## Determination of the biaxial strain in the (001) plane that yields a prescribed volume per atom in Ba3ZrTi2O9 (Amm2)

At which biaxial strain in the (001) plane does the volume per atom of Ba3ZrTi2O9 (Amm2) come to 13.658 Å³, within 0.030 Å³? This is determined below with PET-OMAD-S in UPET. The settings considered here are restricted to -1, 0, +1 and +2 %.

The search is begun at 0 %, where 13.247 Å³ is found.

It is known that stretching a crystal usually gives it more volume. With the current value too low, the calculation was therefore repeated at +2 %, which yielded 13.650 Å³.

The target is thus reached within the tolerance, and the search was completed after two runs.